Adjusting biaxial strain in the (001) plane to reach a target in-plane stress for Mg2Cd6Se5S3 (Cm)

We sought the biaxial strain in the (001) plane at which the in-plane stress of Mg2Cd6Se5S3 (Cm) reaches -1.34 GPa, within 0.10 GPa, using PBE calculations in VASP. Runs are available at -2, -1, +1 and +2 % and at no other settings.

Starting at -1 %, we obtain -0.67 GPa. Given that more stretching needs more tensile stress, and that the value found so far is too high, the search continues at -2 %. The result there is -1.35 GPa.

This meets the target within the tolerance, and the search is therefore complete. Interpolation between the calculated points suggests that exactly -1.34 GPa corresponds to approximately -1.99 %.